### Which share of Te replaced by Se gives the wanted volume per atom for CdCu2SiTe4 (Aem2)

This search looks for the share of Te replaced by Se that gives CdCu2SiTe4 (Aem2) a volume per atom of 28.2 Å³. The tolerance is 0.3 Å³. Each run uses r2SCAN in the unnamed code. Only 0, 12.5, 62.5, 87.5 and 100 % can be used. Other settings are not available for runs.

The opening run uses 87.5 %. It yields 23.5 Å³. The value is below the target. One run does not show which way to go. So a second run is made at 62.5 %, giving 24.9 Å³. The last two runs define a straight line. It meets the target near 4 %. The run is made at 0 %, the nearest setting, and gives 28.3 Å³. The result meets the target of 28.2 Å³ within the tolerance. The search stops after three runs.

The table lists all runs described above. They appear in the order they were made.

```
share replaced (%)  volume per atom (Å³)
87.5                                23.5
62.5                                24.9
0                                   28.3
```